# Finding the pressure that gives BaSrSeO (P4/mmm) a chosen mean nearest-neighbour distance

The aim here is to find the pressure at which the mean nearest-neighbour distance of BaSrSeO (P4/mmm) reaches 2.912 Å, to within 0.004 Å. This was done with calculations using MS2 in VASP 6.6.1. The calculations were limited to the settings 0, 2, 4 and 6 GPa. Any answer therefore refers to one of these values rather than to a point in between.

At 0 GPa, the first calculation gives 2.944 Å. It is known that pressure usually brings the atoms closer together. As the result up to this point was too high, this pointed towards 2 GPa, which gave 2.913 Å. This is close enough to 2.912 Å to meet the tolerance, and so the search ended.